For WMo2Si5Ge (Cm), the strain along [010] under uniaxial stress is varied until the density comes to 8.135 g/cm³, within 0.010 g/cm³. The calculations use PBEsol in VASP 6.6.1. Calculations are limited to -3.6, -2.4, -1.2 and 0 %.

Starting at 0 % gives 8.001 g/cm³.

The result so far is too low, and stretching a crystal usually lowers its density. This points to -2.4 %. Result: 8.137 g/cm³.

This matches the target within tolerance. Two runs in total.

By interpolation, the setting for exactly 8.135 g/cm³ is about -2.36 %.